**A screen of crystals of space group R3m for a given mean nearest-neighbour distance**

Here we have 16 crystals of space group R3m. We want one whose mean nearest-neighbour distance is 2.4996 Å, give or take 0.0200 Å. The runs use PBEsol in VASP, one candidate at a time.

The known values of the mean atomic mass are these:

```
candidate     mean atomic mass (u)
GaInBiAs                     117.1
Zn3Cd2Te2Se3                  91.3
Mg4Se3S                       45.8
Cd2PI                         95.7
Al3Ga4P7                      41.2
Si2Ge2C                       42.7
Ni2PdRu2Si10                  47.1
MgSnCS                        46.8
MgZrNi2Sb2                    79.4
TiSi6C7                       21.5
Zn2Cd2Te3Se                  102.2
Al3In2As3P2                   59.7
Al2Ga5Sb4P3                   70.2
LiAlS2                        24.5
Al4GaSb2As3                   64.6
AgAu2Sn                      155.1
```

The mean atomic mass helps us here. In earlier results for crystals of space group R3m, crystals with a higher mean atomic mass mostly also had a larger mean nearest-neighbour distance. We start with MgZrNi2Sb2. The result is 2.5906 Å. The result is too high. A crystal with a lower mean atomic mass should help. We choose Al4GaSb2As3, at 64.6 u, and get 2.5096 Å. So this is the crystal we were looking for.